### Volume per atom of FeCo2NiS6 (R3) as a function of strain along [0001] under uniaxial stress

At what strain along [0001] under uniaxial stress does the volume per atom of FeCo2NiS6 (R3) reach 13.64 Å³, within 0.01 Å³? Calculations with PBEsol in VASP 6.6.1 answer this. Only a limited set of settings is available. It consists of -0.75, 0, +0.75 and +1.5 %.

Run one is at 0 %. It yields 13.56 Å³. Our value is too low. Because stretching a crystal usually gives it more volume, the search moves toward +0.75 %. That run gives 13.60 Å³.

Next comes a linear estimate. The last two runs point to about +1.50 %. At +1.5 %, the closest setting, the result is 13.64 Å³. This is within the tolerance. The search ends.